The biaxial strain in the (001) plane at which SiGe2Sn3 (Imm2) attains a volume per atom of 28.30 Å³, within 0.03 Å³, is sought through calculations with GFN1-xTB in tblite. Values exist only at -2, -1, 0, +1 and +2 %, with no intermediate settings.

At 0 % the result is 28.14 Å³. The value so far is too low. Since stretching a crystal usually gives it more volume, the next run uses +1 %, which gives 28.30 Å³. The result matches the target of 28.30 Å³ within the tolerance, so the search ends after two runs.